Out of 11 crystals that contain silicon, we look for one with a volume per atom of 17.1 Å³, within 0.7 Å³, and compute the volume per atom one candidate at a time with PBE in Quantum ESPRESSO. Here is the mean atomic mass for all the candidates, known before we begin:

| candidate | structure | mean atomic mass (u) |
|---|---|---|
| SiGeSn2 | R3m | 85 |
| HfSi7C8 | P3m1 | 29 |
| SiC3 | P3m1 | 16 |
| YRu2Si2 | I4/mmm | 69 |
| MgAu2SiO4 | P-3m1 | 64 |
| HfSi2O6 | C222 | 37 |
| NiPdSiGe | Pmm2 | 66 |
| Si5Sn7 | P3m1 | 81 |
| Ba2CrSi2O8 | P4bm | 39 |
| ZrSiN2O | Cm | 33 |
| Si3P4 | I-43d | 30 |

Among crystals that contain silicon, a higher mean atomic mass mostly goes with a larger volume per atom, judging by earlier results. That guides our choice here.

The first candidate is MgAu2SiO4, which gives 13.8 Å³. The result is below the target, so we go for a higher mean atomic mass. With Si5Sn7, at 81 u, we get 29.4 Å³. If we draw a straight line through the last two points, the target sits near a mean atomic mass of 68 u. The closest remaining candidate is YRu2Si2, at 69 u, and it gives 16.7 Å³. YRu2Si2 gives 16.7 Å³, which meets the target of 17.1 Å³ after three runs.